## A screen of crystals that contain bismuth for a given volume per atom

We look for a volume per atom of 36.168 Å³, within 0.800 Å³, among 13 crystals that contain bismuth. Each candidate is calculated separately. The method is LDA, the program CP2K 2026.2.

The known values of the mean atomic mass are these:

| candidate | structure | mean atomic mass (u) |
|---|---|---|
| Sn3Bi2 | Pn-3m | 154.8 |
| Bi5AsTe3Se3 | P3m1 | 145.0 |
| Sc3BBi | Pm-3m | 70.9 |
| Rb2KBiF6 | Fm-3m | 53.3 |
| Co2CuBiO4 | C2/m | 56.8 |
| GaInBiAs | R3m | 117.1 |
| BiSbTe4 | P-6m2 | 140.2 |
| VBiC2 | P6_3mc | 71.0 |
| BiI3 | P-31m | 147.4 |
| GaInBi2 | P-4m2 | 150.6 |
| CdBiClO2 | P2_1/m | 77.8 |
| Bi3SbTe3Se3 | Pm | 136.8 |
| BiSe | P2_1/c | 144.0 |

Earlier results hold a useful hint for crystals that contain bismuth. Those with a higher mean atomic mass tend to have a larger volume per atom. So the mean atomic mass guides the search.

The first candidate is GaInBiAs. Its volume per atom comes out as 29.033 Å³.

The result is too low. A crystal with a higher mean atomic mass should help. We choose GaInBi2, at 150.6 u, and get 33.524 Å³.

Too low. We need a higher mean atomic mass, so we take Sn3Bi2 (154.8 u). It gives 36.350 Å³.

This crystal meets the target of 36.168 Å³. The search ends after three runs.